Search over biaxial strain in the (0001) plane for a wanted in-plane stress in SiC (P6_3mc)

At which biaxial strain in the (0001) plane does the in-plane stress of SiC (P6_3mc) reach −10.259 GPa, within 0.900 GPa? Answered by r2SCAN calculations in GPAW. The settings are limited to -1.5, -0.75, +0.75 and +1.5 %.

Beginning at +1.5 %: 8.734 GPa. So far the value is too high. It is known that more stretching needs more tensile stress, so the next run uses −0.75 % and gives −4.813 GPa. A straight line through the last two results points to about −1.65 %. −1.5 % is the nearest setting and gives −9.937 GPa. This is within tolerance, and the search ends after three runs.